The aim is to find, among 10 crystals that contain lead, one whose formation energy is -1.67 eV/atom to within 0.08 eV/atom. Each candidate is calculated in turn with PBE, using CP2K. From earlier calculations, the volume per atom is already known for every candidate:

| candidate | volume per atom (Å³) |
|---|---|
| Zr2HfTiPb4O12 (Amm2) | 14.42 |
| HfTaPb2O6 (P4/mmm) | 13.83 |
| Al2SnPbO6 (Imm2) | 11.19 |
| SiPbO4 (P2_1) | 16.54 |
| Si5Pb3C4 (P3m1) | 17.87 |
| SnPbTeS (Pmm2) | 32.21 |
| BaPbSO (R3m) | 25.46 |
| WSi2PbO8 (Pm) | 11.69 |
| BaZr3Pb2O9 (Amm2) | 15.16 |
| Pb4Se3S (P4/mmm) | 29.28 |

Earlier results for crystals that contain lead show that those with a larger volume per atom mostly have a higher formation energy, which helps choose where to look next. We start with Si5Pb3C4, which gives a formation energy of 0.76 eV/atom. The result is too high, so the next volume per atom should be smaller. Al2SnPbO6 has 11.19 Å³. It gives -1.97 eV/atom. From a straight line through the last two results, the target lies at a volume per atom of about 11.92 Å³. The best match left is WSi2PbO8, with 11.69 Å³, and it gives -2.00 eV/atom. This time the rule of thumb did not hold: WSi2PbO8 took us further from the target. So the volume per atom is not all that matters here. The search goes on. To raise the result, a candidate with a larger volume per atom is selected, namely HfTaPb2O6 (13.83 Å³). It yields -2.31 eV/atom. The step to HfTaPb2O6 went against expectations and away from the target. The volume per atom alone does not decide the outcome, and we continue from here. The next candidate is SiPbO4, selected for its larger volume per atom of 16.54 Å³, since the previous value was too low. Its result is -1.62 eV/atom. That matches the target of -1.67 eV/atom, and the search ends after five runs.